Target band gap for Ca2TeSe (R3m): scan of strain along [0001] under uniaxial stress

The band gap of Ca2TeSe (R3m) is to reach 3.07 eV within 0.01 eV. The strain along [0001] under uniaxial stress needed is found by calculations with r2SCAN in GPAW. Crystal structures relaxed with PBEsol before these calculations. Of all settings, only -1.5, -0.75, 0, +0.75 and +1.5 % can be used for runs.

At 0 % the value is 3.11 eV. Too high. One run does not show which way to go, so a second run at -1.5 %: 3.17 eV. The last two runs, joined by a straight line, put the target near +1.00 %. At +0.75 %, the closest setting available: 3.07 eV. The search is complete after three runs, as this result lies within tolerance.